Finding the number of layers at which CuI (P4/nmm) reached the band gap we wanted

What we set out to find was the number of layers that brought the band gap of CuI (P4/nmm) to 2.1 eV within 0.1 eV, using PBE+D3(BJ) calculations in GPAW 26.7.0. Only the settings 1, 2, 3 and 5 layers are admissible for the calculations.

To begin with we ran at 3 layers, and the result was 1.7 eV.

The value was below the target, but a single point did not show the direction, so we tried 5 layers next and got 1.6 eV.

That step went the wrong way, so we crossed to the other side and ran at 2 layers. It gave 1.8 eV.

That step went the right way but not far enough, so we went further, to 1 layer. It gave 2.1 eV.

So we had hit the target within the tolerance and stopped.

Here are all the runs we just went through, in the order we did them.

```
layers	band gap (eV)
3	1.7
5	1.6
2	1.8
1	2.1
```